Screening crystals that contain gadolinium for a target bulk modulus

Among 12 crystals that contain gadolinium, one with a bulk modulus of 91.91 GPa (within 4.00 GPa) is sought. Candidates are calculated one after the other with PBEsol in VASP 6.6.1.

The following table lists the previously calculated mean nearest-neighbour distance of each candidate.

```
candidate     structure  mean nearest-neighbour distance (Å)
GdS           rock salt                                2.762
GdNiSb     half-Heusler                                2.732
GdMg          CsCl type                                3.274
Gd2O3             P-4m2                                2.286
GdIn          CsCl type                                3.243
GdBi          rock salt                                3.147
GdPt3        Cu3Au type                                2.885
GdIn3        Cu3Au type                                3.240
GdAuSn     half-Heusler                                2.894
LiGd          CsCl type                                3.192
GdMn          CsCl type                                3.014
Gd2O3             P-3m1                                2.299
```

Among crystals that contain gadolinium, bulk modulus mostly falls as mean nearest-neighbour distance rises according to earlier results. This trend was used to pick the next candidate.

The search begins with Gd2O3 (P-3m1). Its bulk modulus comes out as 145.12 GPa.

This is too high, so a crystal with a larger mean nearest-neighbour distance is taken next: GdNiSb, with a mean nearest-neighbour distance of 2.732 Å. It gives 97.39 GPa.

From a straight line through the two most recent results, a mean nearest-neighbour distance of about 2.782 Å is expected to meet the target. GdS, with 2.762 Å, is nearest among those left and yields 94.04 GPa.

This crystal meets the tolerance and is the one that was looked for.